The question is simple: for which biaxial strain in the (010) plane does the in-plane stress of SnBr2F2 (Cmmm) come to −1.53 GPa, within a margin of 0.30 GPa? Calculations with rVV10 in the unnamed code supply the answer. Any answer has to come from a short list, since runs are available at -2.4, -1.2, +1.2 and +2.4 % and nowhere in between.

The first run, at +2.4 %, gives 2.31 GPa. At this point the value is too high. It is well established that more stretching needs more tensile stress, so +1.2 % is the sensible next step. It gives 1.24 GPa. The linear estimate from the two latest runs is about −1.9 %. Running at −2.4 %, the nearest possible setting, gives −3.09 GPa. If the last two results are joined by a straight line, the target lies at about −1.1 %. The nearest setting available, −1.2 %, gives −1.43 GPa. That is within the tolerance, so the search stops here.